Here we want to know what pressure brings the mean nearest-neighbour distance of Si (diamond) to 2.295 Å, within a tolerance of 0.003 Å. Each step is a calculation with PBEsol using Quantum ESPRESSO 7.5. For this question, the allowed settings are 0, 2, 4, 6 and 8 GPa. A run at any other setting is not possible.

Our first try is at 6 GPa, and it gives 2.308 Å. So far the value is too high. Since pressure usually brings the atoms closer together, the next setting should lie on the side this points to, so we try 8 GPa. It gives 2.296 Å. At 8 GPa the result of 2.296 Å meets the target, and the search ends after two runs.